## Search for a wanted mean nearest-neighbour distance among crystals that contain thallium

This memo describes a search among 12 crystals that contain thallium for a crystal whose mean nearest-neighbour distance is 2.827 Å, within 0.060 Å. Each candidate is calculated in turn with PET-MAD-S 1.6 in UPET.

Each candidate's mean atomic mass is already available and is shown in the table below.

| candidate | mean atomic mass (u) |
|---|---|
| SrTl (CsCl type) | 146 |
| Li3TlH8N4 (I-4) | 18 |
| InTlN2 (P3m1) | 87 |
| LiTlGeF6 (F-43m) | 44 |
| AlTlO2 (Fd-3m) | 66 |
| CsRbYTlCl6 (F-43m) | 72 |
| LiTl2Bi (Heusler) | 156 |
| KAl2TlF8 (Cmmm) | 37 |
| TlAgSe (Pnma) | 130 |
| Al4Tl4Sb3AsP4 (P3m1) | 93 |
| TiTl2As2S6 (P-3) | 73 |
| AlTlSe2 (I4/mcm) | 97 |

In earlier results for crystals that contain thallium, the mean atomic mass and the mean nearest-neighbour distance mostly rise together, so that a higher mean atomic mass tends to mean a larger mean nearest-neighbour distance. The candidates are picked with this in mind.

First, AlTlSe2 is calculated, giving 2.610 Å.

The result is below the target. We therefore move to a crystal with a higher mean atomic mass, namely TlAgSe (130 u), which gives 2.846 Å.

This crystal meets the requirement, and the search ends here.